### Locating a desired value of surface energy among films with (11-20) faces

Which of 8 films with (11-20) faces comes to a surface energy of 0.25 J/m², within 0.04 J/m², was determined through successive SevenNet-l3i5 calculations in SevenNet, one candidate per run.

The candidates and their mean nearest-neighbour distance, as known from earlier calculations, are set out below.

```
candidate	crystal structure	film	mean nearest-neighbour distance (Å)
Al2CO(11-20)	R3m	9.7 Å	1.8833
In3AsP2(11-20)	P3m1	8.4 Å	2.5853
Si2GeC(11-20)	R3m	5.0 Å	2.0108
MnCdTe2(11-20)	R3m	9.2 Å	2.7353
InTlP2(11-20)	R3m	4.3 Å	2.5414
RuMo(11-20)	WC type	5.5 Å	2.5812
Ga3As2P(11-20)	P3m1	5.9 Å	2.4086
MgAlInO4(11-20)	R3m	8.2 Å	1.9278
```

Earlier results for films with (11-20) faces show that those with a larger mean nearest-neighbour distance mostly have a lower surface energy, and this trend guided the choice.

Starting with InTlP2(11-20), the calculation gives a surface energy of 0.36 J/m². Since the value exceeds the target, the next candidate is RuMo(11-20), whose mean nearest-neighbour distance is larger at 2.5812 Å. Its result is 2.55 J/m². The result for RuMo(11-20) moved away from the target, contrary to the rule of thumb, which shows that the mean nearest-neighbour distance is not the only factor. Since the value exceeds the target, the next candidate is MnCdTe2(11-20), whose mean nearest-neighbour distance is larger at 2.7353 Å. Its result is 0.23 J/m². This crystal is therefore the one that was sought, and the search ended there.